Using UPET with PET-MAD-S 1.6, we search for the shear strain between [001] and [110] that gives Sn7C (P-43m) a maximum zone-centre phonon frequency without LO shift of 454 cm⁻¹, accepting any result within 1 cm⁻¹ of this value. Runs are available at 0, +1.5, +3 and +4.5 % and at no other setting.

A first calculation at 0 % gives a value of 443 cm⁻¹. With the first run placed at the outermost setting and its result below the target, every remaining candidate lies on one side. The next step is +1.5 %, and it gives 448 cm⁻¹. The linear estimate from the last two runs places the target at roughly +3.3 %, so the next run is made at +3 %, the nearest setting available. It gives 454 cm⁻¹. That is close enough to the target, so the search stops at this point, having taken three runs.

The following table gives every run of the procedure in the sequence in which it was performed.

| strain (%) | max. phonon at Γ, no LO shift (cm⁻¹) |
|---|---|
| 0 | 443 |
| 1.5 | 448 |
| 3 | 454 |